For Ca2CuBr2O2 (single layer), the question is which biaxial strain in its plane gives a maximum zone-centre phonon frequency without LO shift of 543.29 cm⁻¹ within 4.00 cm⁻¹. Each run is a PET-OMAD-S calculation in UPET. The answer is limited to the computed settings, which are 0, +0.8, +1.6 and +2.4 %.

A first calculation at 0 % yields 622.22 cm⁻¹. Because the first run, at the end of the range, gave too high a value, all remaining candidates lie on one side. The next is +0.8 %, with a result of 595.19 cm⁻¹. By linear estimate from the last two runs, the target lies near +2.34 %. The run at +2.4 %, the closest setting available, gives 543.20 cm⁻¹. This is within the tolerance of the target, and the search ends after three runs.

The table below gives every run in the order it was made.

| strain (%) | max. phonon at Γ, no LO shift (cm⁻¹) |
|---|---|
| 0 | 622.22 |
| 0.8 | 595.19 |
| 2.4 | 543.20 |